Picking a crystal by its maximum zone-centre phonon frequency without LO shift from elemental crystals

Among 11 elemental crystals, we want one whose maximum zone-centre phonon frequency without LO shift comes to 498.3 cm⁻¹, within 20.0 cm⁻¹. The calculations use PET-OMAD-S in UPET, one candidate at a time.

From earlier calculations we already know the volume per atom of each candidate. Here they are:

| candidate | volume per atom (Å³) |
|---|---|
| Sb (R-3m) | 29.765 |
| S (P3_221) | 23.468 |
| Al (hcp) | 16.286 |
| Pb (hcp) | 29.997 |
| Ru (hcp) | 13.310 |
| Sn (Cmcm) | 37.634 |
| Be (hcp) | 7.821 |
| Rh (hcp) | 13.475 |
| Mg (hcp) | 22.413 |
| Si (I4_1/amd) | 15.045 |
| Sn (I4_1/amd) | 26.780 |

To choose well, we use what earlier results show for elemental crystals, namely that a larger volume per atom mostly comes with a lower maximum zone-centre phonon frequency without LO shift.

First we calculate Sn (Cmcm) and get a maximum zone-centre phonon frequency without LO shift of 192.2 cm⁻¹.

The value is below the target. We move to a smaller volume per atom and pick Mg, with 22.413 Å³, which gives 250.5 cm⁻¹.

To bring the value up, we go to a crystal with a smaller volume per atom: Ru, at 13.310 Å³. This gives 254.3 cm⁻¹.

That is too low, so next we try a crystal with a smaller volume per atom: Be, whose volume per atom is 7.821 Å³. It gives 701.3 cm⁻¹.

Here the search comes to an end without a hit. To see why, look at the range: based on what we have computed and the rule behind the search, the volume per atom should sit between 7.821 Å³ and 13.310 Å³. Every candidate still left lies outside it. Of the crystals we did compute, Be came closest, with 701.3 cm⁻¹.